Tuning the mean nearest-neighbour distance of RbN3 (P4/mmm) by biaxial strain in the (100) plane

Target: mean nearest-neighbour distance of RbN3 (P4/mmm) equal to 1.666 Å, within 0.001 Å. The biaxial strain in the (100) plane needed is found from PET-MAD-S 1.6 calculations in UPET 0.3.1. Calculations can be carried out at -1.5, 0, +1.5 and +3 % and at no other settings.

The first run is made at 0 %. Result: 1.658 Å. Result so far: too low. It is known that stretching a crystal usually moves its atoms apart. Accordingly, +3 % was run next and gave 1.674 Å. By a straight line through the two latest results, the target lies at about +1.5 %. The run at +1.5 %, nearest to it, gives 1.666 Å. The value is within the tolerance, and the search was stopped here, after three runs.

The runs described above are tabulated below in order of execution.

| strain (%) | mean nearest-neighbour distance (Å) |
|---|---|
| 0 | 1.658 |
| 3 | 1.674 |
| 1.5 | 1.666 |